## Adjusting biaxial strain in the (11-20) plane to set the mean nearest-neighbour distance of CdZnS2 (P3m1)

The question is at which biaxial strain in the (11-20) plane the mean nearest-neighbour distance of CdZnS2 (P3m1) equals 2.354 Å, to within 0.001 Å. It is answered by PBEsol calculations carried out in VASP 6.6.1. Runs are available only at the following settings: -3, -2, -1 and 0 %.

Run 1, at -1 %: 2.363 Å. The current result is too high. It is known that stretching a crystal usually moves its atoms apart. Accordingly, -3 % is chosen next. Result: 2.346 Å. A straight line through the last two runs reaches the target at about -2.1 %. The nearest available setting is -2 %, which gives 2.354 Å. This is within the tolerance, and the search ends.